### Which of the crystals of space group P4/nmm that contain silicon has the wanted Grüneisen parameter

The target is a Grüneisen parameter of 1.3, within 0.1. There are 11 crystals of space group P4/nmm that contain silicon to choose from. Each is calculated in turn with PBEsol in VASP 6.6.1. We start from known values of the shear modulus. Earlier calculations give them for all candidates, as listed below.

| candidate | shear modulus (GPa) |
|---|---|
| ZrSiS | 95.7 |
| ZrSiO | 120.9 |
| HfSiSe | 85.0 |
| TaSiGe | 115.6 |
| HfSiO | 118.5 |
| MoSiAs | 89.6 |
| TaSiAs | 110.7 |
| HfSiS | 104.1 |
| TaSiBi | 82.2 |
| ZrSiSe | 82.0 |
| NaAlSi | 20.6 |

For crystals of space group P4/nmm that contain silicon, earlier results link the shear modulus and the Grüneisen parameter. A higher shear modulus mostly means a larger Grüneisen parameter. The choice of candidates follows this rule.

The first candidate is HfSiSe. Its Grüneisen parameter comes out at 1.5. The result is above the target. The next choice is ZrSiSe, with a lower shear modulus of 82.0 GPa. It gives 1.5. The value exceeds the target. NaAlSi, whose shear modulus is lower at 20.6 GPa, is calculated next. It gives 1.3. This crystal meets the target. The search took three runs.